## Adjustment of strain along [0001] under uniaxial stress to set the transverse strain of Zr2HfNbN4 (R3m)

The transverse strain of Zr2HfNbN4 (R3m) was to be brought to 0.572 %, within 0.050 %, by choice of the strain along [0001] under uniaxial stress. The runs used MACE-MPA-0 in MACE 0.3.16. Runs were possible only at the following settings: -1.5, -0.75, +0.75 and +1.5 %.

A first run at +0.75 % gave -0.267 %.

So far the value had been too low. It is known that a crystal that is stretched in one direction usually shrinks across it. On that basis -0.75 % was chosen next, and it gave 0.267 %.

A linear estimate from the last two runs put the target at about -1.61 %. The run was made at -1.5 %, the nearest available, and gave 0.541 %.

This was close enough to 0.572 %, and the search was closed after three runs.